Picking a crystal by its band gap from crystals of space group Imm2

Among 13 crystals of space group Imm2, which reaches a band gap of 5.434 eV to within 0.200 eV? GPAW calculations with HSE06@PBE, one candidate at a time, will tell. Structures were relaxed beforehand with PBE. The candidates and their known mean atomic mass:

| candidate | mean atomic mass (u) |
|---|---|
| Mg3Zn5O8 | 33.0 |
| GaB2As3 | 52.7 |
| Al5AsP4 | 33.4 |
| KLaZr2O6 | 45.6 |
| Zn2CdSe3 | 80.0 |
| Al2GaSb3 | 81.5 |
| Zn2CdS3 | 56.6 |
| Zn2CdO3 | 48.5 |
| Zn2BeTeS2 | 55.2 |
| Al5As2P3 | 37.8 |
| Mg4Te2SeS | 57.9 |
| Si3GeO8 | 23.7 |
| Si2SnC3 | 35.2 |

Among crystals of space group Imm2, a higher mean atomic mass has mostly gone with a smaller band gap in earlier results, and the search uses this.

1. We start with Al5AsP4 and obtain 2.199 eV.
2. Below the target. Next is Si3GeO8, whose mean atomic mass is lower at 23.7 u, with a result of 5.566 eV.

Si3GeO8 meets the target with 5.566 eV, after two runs.